# Finding the biaxial strain in the (111) plane that gives C (diamond) a set in-plane stress

We want the biaxial strain in the (111) plane at which the in-plane stress of C (diamond) reaches -13.5 GPa, within 1.0 GPa. PBEsol calculations in VASP answer this. Our data set gives results at -1, -0.5, +0.5 and +1 % only.

We begin with +0.5 %. This gives 6.2 GPa. Our current result is too high. Because more stretching needs more tensile stress, we choose -0.5 % next. That run gives -6.5 GPa. Fit a straight line to the last two points. It predicts the target at about -1.05 %. At -1 %, the nearest setting, we obtain -13.3 GPa. This is close enough. We end the search here.